# Screening crystals that contain tin for a prescribed band gap

Among 9 crystals that contain tin, we seek one with a band gap of 0.775 eV within 0.040 eV. The band gap is calculated for one candidate at a time with AM05+SOC in VASP 6.6.1.

Previously calculated values of the volume per atom are available for all candidates and are reported in the table that follows.

| candidate | volume per atom (Å³) |
|---|---|
| SnPb2S3 (I4/mmm) | 25.0 |
| MgAuSn (half-Heusler) | 21.9 |
| MgAgSn (half-Heusler) | 22.3 |
| SnO2 (fluorite) | 10.9 |
| MgZnSn (half-Heusler) | 21.5 |
| SnO2 (rutile) | 12.2 |
| Sn7C (P-43m) | 29.6 |
| SnC7 (P-43m) | 8.0 |
| MgCuSn (half-Heusler) | 19.5 |

Among crystals that contain tin, previous calculations indicate that a larger volume per atom generally accompanies a smaller band gap, and the selection is made accordingly.

The search starts with MgAgSn, which gives 0.000 eV.

With the result too low, SnO2 (fluorite) is selected for its smaller volume per atom (10.9 Å³). Its calculated value is 0.200 eV.

This result is too low, so a crystal with a smaller volume per atom is chosen next: SnC7, with a volume per atom of 8.0 Å³. It gives 1.220 eV.

Based on the results obtained so far and the rule guiding the search, the desired crystal would be expected to have a volume per atom between 8.0 Å³ and 10.9 Å³. None of the remaining candidates falls within this interval, so the search concludes without a match after three runs. The closest result was that of SnC7, at 1.220 eV.